Locating the biaxial strain in the (001) plane at which Nb2AsP (Cc) attains a target strain normal to the plane

At which biaxial strain in the (001) plane does the strain normal to the plane of Nb2AsP (Cc) come to -1.389 %, within 0.200 %? This question is addressed by MACE-MPA-0 calculations performed with MACE. No settings other than -1.6, -0.8, +0.8 and +1.6 % were included in the calculations.

An initial run at -1.6 % yields 1.678 %. The result to date is too high. It is established that a crystal that is stretched in a plane usually gets thinner across it, so the search continues with -0.8 %, for which a value of 0.808 % is obtained. The last step moved in the right direction but not far enough, so the next run is at +1.6 %, further along. It gives -1.434 %. The target is reproduced within the tolerance, and the search terminates at this point. Interpolation between runs places the exact target of -1.389 % at approximately +1.552 %.